For TaNbO5 (Pmn2_1), the minimum direct gap depends on the strain along [001] under uniaxial stress. Using HSE06@PBE in GPAW 26.7.0, we search for the strain along [001] under uniaxial stress that gives 4.776 eV, within 0.009 eV. The crystal structures were relaxed beforehand with PBE. Consider only 0, +1, +2 and +3 %, since runs at any other setting are not possible here.

We begin at 0 % and obtain 4.799 eV. The first value is too high, and it was obtained at an end of the range. Only one direction is left. Setting +2 % gives 4.704 eV.

Since the target falls between the values at 0 % and +2 %, we try +1 %, which lies in between, and obtain 4.777 eV. The tolerance is satisfied, and the search is complete. Interpolated between the runs, the setting for exactly 4.776 eV is about +1.01 %.